**Which of the films that contain molybdenum has the wanted work function?**

The question here is which of 11 films that contain molybdenum reaches a work function of 3.551 eV, give or take 0.040 eV. We calculated the work function one candidate at a time, using PBEsol in VASP. The table below lists the mean nearest-neighbour distance of each candidate, taken from earlier calculations.

```
candidate       crystal structure                     film  mean nearest-neighbour distance (Å)
NbW2Mo2(010)                 Fmmm                    6.7 Å                               2.6882
TaMo2SbN2(110)               P4mm                    8.7 Å                               2.1830
Ru3Mo(0001)              P6_3/mmc                    6.5 Å                               2.5882
NbWMoSi6(100)                Fmm2                    6.8 Å                               2.5577
TiMoC(11-20)                 P3m1                    6.0 Å                               2.0364
FeCoMoB4(001)                   –  12 Å, Fe at the surface                               1.9331
WMo2(10-10)             CdI2 type                    3.8 Å                               2.4413
NbWMo(11-20)                 P3m1                    6.7 Å                               2.6808
FePt2Mo(110)               P4/mmm                    7.7 Å                               2.5894
TaMoN2(100)                  Imm2                    5.8 Å                               2.0557
Al5Mo(10-10)               P6_322                    8.5 Å                               2.6610
```

Among films that contain molybdenum, earlier results show that a larger work function is mostly found where the mean nearest-neighbour distance is larger. This guided our choice.

We started with Al5Mo(10-10), which gives 4.168 eV. Since this is too high, the next candidate should have a smaller mean nearest-neighbour distance. We chose TaMo2SbN2(110) (2.1830 Å) and got 4.448 eV. With TaMo2SbN2(110) the value moved the wrong way, even though the rule of thumb said otherwise. The mean nearest-neighbour distance alone does not settle it, so we went on. Result above target. Next candidate TiMoC(11-20), whose mean nearest-neighbour distance of 2.0364 Å is smaller. It gives 3.578 eV. So this is the crystal we were looking for.